Among 9 films that contain cadmium, which one has an ionisation energy of 6.657 eV, within 0.030 eV? HSEsol calculations in VASP 6.6.1 are run for one candidate at a time. The crystal structures come from an earlier relaxation with PBE. The table below gives the band gap of every candidate. These values come from earlier calculations.

| candidate | crystal structure | film | band gap (eV) |
|---|---|---|---|
| ZnCdTe2(11-20) | P3m1 | 6.8 Å | 2.6 |
| Cd2TeSe(11-20) | P3m1 | 6.8 Å | 2.4 |
| Cd2SeS(11-20) | P3m1 | 8.6 Å | 2.5 |
| CdS(11-20) | NiAs type | 3.8 Å | 3.0 |
| CdSe(110) | zinc blende | 6.6 Å | 2.3 |
| ZnCd2S3(100) | I-4m2 | 8.1 Å | 2.7 |
| MgCdSn2O6(0001) | – | 10 Å, Cd at the surface | 3.6 |
| CdHgSeS(11-20) | P3m1 | 6.5 Å | 2.2 |
| HgCdSe2(11-20) | P3m1 | 6.6 Å | 2.1 |

In earlier data on films that contain cadmium, candidates whose band gap is larger mostly also have an ionisation energy that is higher. The next pick relies on this. The search starts with ZnCdTe2(11-20). The result is 6.055 eV. Too low. Next is a crystal with a larger band gap, MgCdSn2O6(0001) at 3.6 eV. Result: 6.892 eV. This is too high. The next candidate is CdS(11-20), whose band gap is smaller, at 3.0 eV. It gives 7.045 eV. The result for CdS(11-20) moved away from the target, against the rule of thumb. So the band gap is not all that counts. The search goes on. With the result too high, the search moves to ZnCd2S3(100), whose band gap is 2.7 eV, a smaller value. It yields 6.675 eV. This is the one that was looked for, with the target of 6.657 eV met.